The question here is which of 10 crystals that contain germanium has a band gap of 4.333 eV, within 0.080 eV. The band gap is calculated one candidate at a time with optB88-vdW in VASP 6.6.1. These calculations start from structures that had previously been relaxed with PBE.

The following table lists the candidates together with their known mean atomic mass.

| candidate | structure | mean atomic mass (u) |
|---|---|---|
| CoNiSiGe | P2_1/m | 55 |
| Ge4SeS3 | R3m | 58 |
| ZrSiGeO6 | P2 | 32 |
| MnNiGe | Pnma | 62 |
| HfGe2SnO8 | I-4m2 | 48 |
| La3Ge2N3O4 | Immm | 56 |
| Ge3N4 | P6_3/m | 39 |
| Ge2Pb2Te2SeS | Pmm2 | 116 |
| Pd2Pt4Ge3 | Amm2 | 135 |
| VSiGe | F222 | 51 |

Earlier results for crystals that contain germanium show that those with a higher mean atomic mass mostly have a smaller band gap. This guides the choice of the next candidate.

For MnNiGe, the first crystal calculated, the result is 0.000 eV.

Since the value is too low, the next candidate is Ge3N4, with a lower mean atomic mass of 39 u. Its result is 1.674 eV.

To bring the value up, we go to a lower mean atomic mass. The candidate ZrSiGeO6, at 32 u, gives 4.288 eV.

The search is complete after three runs, with this crystal as the result.